Biaxial strain in the (001) plane and the mean nearest-neighbour distance of Zr3N2O3 (Cmc2_1)

The target was a mean nearest-neighbour distance of 2.0863 Å, within 0.0010 Å, for Zr3N2O3 (Cmc2_1), to be reached by choosing the biaxial strain in the (001) plane. The calculations were done with PBEsol in Quantum ESPRESSO. Only 0, +0.75, +1.5 and +2.25 % were available as settings for the runs.

The first run, at +0.75 %, gave 2.0789 Å. The value so far was too low. Since stretching a crystal usually moves its atoms apart, the next run used +1.5 %, which gave 2.0869 Å. This met the target within the tolerance. In all, two runs were made.